At which biaxial strain in the (0001) plane does the density of TaWS4 (P-6m2) reach 7.33 g/cm³, within 0.03 g/cm³? I answer this with PBE+D3(BJ) calculations in GPAW. My calculations cover -1.5, 0, +1.5 and +3 % and nothing else.

My first run is at 0 % and yields 7.55 g/cm³.

So far the result is too high, and stretching a crystal usually lowers its density. I therefore tried +1.5 % next and got 7.34 g/cm³.

That is close enough to the target of 7.33 g/cm³, and the search ends here.